r2SCAN calculations with Quantum ESPRESSO 7.5 locate the shear strain between [001] and [010] giving KNbO3 (Amm2) a minimum direct gap of 3.356 eV (tolerance 0.010 eV). Geometries come from an earlier relaxation with PBE. Calculations are available only at 0, +1.5, +3 and +4.5 %.

The run at 0 % returns 3.502 eV.

The opening run at an extreme setting came out too high, which leaves settings on one side only. At +1.5 %, the value is 3.460 eV.

The last two results, joined by a straight line, meet the target near +5.2 %. At +4.5 %, the closest available setting, the value is 3.210 eV.

The linear estimate is about +2.7 %. Its nearest available setting, +3 %, returns 3.355 eV.

With this result within tolerance, the search for 3.356 eV ends.